Which of 12 crystals of space group R-3m has a mean nearest-neighbour distance of 2.88 Å, within 0.03 Å? We calculate the mean nearest-neighbour distance with LDA in SIESTA, one candidate at a time. The table below lists the mean atomic mass of each candidate, which is already known:

```
candidate   mean atomic mass (u)
MgCoO2                        29
ZnCdTe2                      108
MgPb3S4                       97
CuPt                         129
Sc2Te2Se                      85
GeSn4                        109
Mg2AlGa3O8                    29
CdSn2As2                     100
CoNiMo2Si2                    61
RbYF4                         42
InAlSb2                       96
Al4Ni                         33
```

To choose among the candidates, the search uses what earlier results show for crystals of space group R-3m, namely that a higher mean atomic mass mostly comes with a larger mean nearest-neighbour distance. The search starts with Sc2Te2Se, whose mean nearest-neighbour distance comes out as 2.79 Å. A higher mean atomic mass should raise the value, so we try InAlSb2 (96 u) and find 2.88 Å. The crystal thus fulfils the condition, and the search ends after two runs.